Searching crystals that contain mercury for one with the wanted band gap

Among 13 crystals that contain mercury, the aim was to find one whose band gap is 0.498 eV, give or take 0.100 eV. Each candidate was calculated in turn with TASK, using GPAW. The crystal structures themselves come from an earlier relaxation with r2SCAN.

For guidance, the table below gives the known mean atomic mass of each candidate.

\begin{tabular}{lrr}
\hline
candidate & structure & mean atomic mass (u) \\
\hline
Cu2HgGeS4 & I-4 & 66 \\
Cu2HgSnS4 & I-42m & 72 \\
Cd2Hg2Te3Se & P3m1 & 136 \\
MgHgGe2As4 & I-4 & 84 \\
Sr2HgN2 & I4/mmm & 81 \\
Hg4Te3Se & P-4m2 & 158 \\
GaAgHg2Se4 & I-42m & 112 \\
HgF2 & fluorite & 80 \\
CsYHgSe3 & Cmcm & 110 \\
Hg4Se3S & P-43m & 134 \\
MgHg3S4 & Pm & 94 \\
Cu4Hg2GeSnS8 & Amm2 & 69 \\
MgHgPb2As4 & I-4 & 117 \\
\hline
\end{tabular}

Among crystals that contain mercury, a higher mean atomic mass usually goes with a smaller band gap, at least in earlier results. That steered which candidates I picked.

The first candidate was MgHgGe2As4, with a band gap of 0.816 eV.

Since the result is above the target, I picked MgHg3S4, whose mean atomic mass is higher, at 94 u. It came out at 1.389 eV.

With MgHg3S4 the search went backwards, despite the rule of thumb, so the mean atomic mass evidently isn't everything. With the result too high, I turned to MgHgPb2As4, which has a higher mean atomic mass (117 u), and obtained 0.000 eV.

A straight line through the last two results puts the target at a mean atomic mass of about 109 u. Of those left, CsYHgSe3 comes nearest with 110 u, and it gave 2.564 eV.

Going by a straight line through the last two results, the target should lie at a mean atomic mass near 116 u. I chose GaAgHg2Se4 (112 u), the closest of those not yet tried, and got 0.579 eV.

So this is the crystal in question, and the search ended after five runs.